A change in volume per atom of −1.918 %, to within 0.100 %, is sought among 10 point defects in crystals that contain gold. One candidate at a time is calculated with HISS in the unnamed code. The table below lists the candidates together with their distance to the site's neighbours, as obtained in earlier calculations.

```
candidate,crystal structure,defect,mean distance to neighbours (Å)
K2AuBr4,P4/mmm,"Rb-doped, cell of 28 atoms",3.5065
CaAl8Au4Si,P4mm,"Pt-doped, cell of 28 atoms",2.4958
Au5Sn,R32,"Pb-doped, cell of 24 atoms",3.0630
AuSn,NiAs type,12.5% Ga,2.8533
Ti3Au,Pm-3n,"Ta-doped, cell of 32 atoms",2.9555
Cu3Au,Cu3Au type,"Ni-doped, cell of 32 atoms",2.5819
AgAu3,I4/mmm,"Li-doped, cell of 32 atoms",2.8844
Au2PdSn3,R-3c,16.7% Ga,2.6888
Zn5Au,P-62m,6.67% Al,2.7814
Ta3Au,Pm-3n,"V-doped, cell of 32 atoms",3.0116
```

In earlier results for point defects in crystals that contain gold, the distance to the site's neighbours and the change in volume per atom mostly rise together: a larger distance to the site's neighbours is accompanied by a larger change in volume per atom. The choice of candidates follows this trend.

Starting with AuSn with 12.5% Ga, the result is 0.386 %. As the value lies above the target, Ni-doped Cu3Au is selected, having a smaller distance to the site's neighbours of 2.5819 Å. It gives −1.935 %. The search is ended here, since this crystal is the one sought. It was found after two runs.